# Searching crystals of three elements for a target effective electron mass

We search 15 crystals of three elements for an effective electron mass of 0.37 mₑ, within 0.02 mₑ, calculating one candidate at a time with rSCAN in GPAW. The geometry comes from another method: we relax each crystal structure with r2SCAN before computing anything else. Here is the band gap for each candidate, taken from earlier calculations.

| candidate | structure | band gap (eV) |
|---|---|---|
| Cs3AuTe | P6_3/mmc | 2.2 |
| Si3Ge3N8 | P-6 | 3.8 |
| CsK3F4 | Pm-3m | 5.7 |
| TaSbO5 | Pmc2_1 | 2.1 |
| Ag3SCl | R3 | 1.0 |
| PbZrO3 | P4mm | 2.6 |
| Ga2CdSe4 | I-4 | 1.9 |
| Al6As5P | Pm | 1.7 |
| CsKF2 | P4/mmm | 5.7 |
| MnCdSe2 | Cm | 1.4 |
| Al4SbAs3 | Pmm2 | 1.2 |
| KSnSb | P6_3mc | 0.5 |
| Ag3SI | R3 | 0.9 |
| KSnAs | P6_3mc | 0.6 |
| Ge3Sn3N8 | P-6 | 1.2 |

We lean on a trend from earlier results. In crystals of three elements, the ones with a larger band gap mostly show a larger effective electron mass, and that tells us where to look. Our first calculation, for Ga2CdSe4, gives an effective electron mass of 0.16 mₑ. The result is below the target, so we go for a larger band gap. With Si3Ge3N8, at 3.8 eV, we get 0.37 mₑ. Here we find it: this is the crystal we are after.